# Reaching a chosen density in Si5SnPbC5 (P3m1) by adjusting the pressure

The target is a density of 5.466 g/cm³ (within 0.010 g/cm³) for Si5SnPbC5 (P3m1). Calculations with rev-vdW-DF2 in VASP 6.6.1 locate the required pressure. We considered exclusively the values 0, 1, 2 and 4 GPa.

We start at 0 GPa and obtain 5.328 g/cm³. Because pressure raises the density, a result that is too low points to 1 GPa as the next setting. This run gives 5.399 g/cm³. From a straight line through the two latest results, the target lies near 1.9 GPa. We use 2 GPa, the closest setting, and obtain 5.472 g/cm³. This lies within the tolerance of the target, so the search ends after three runs.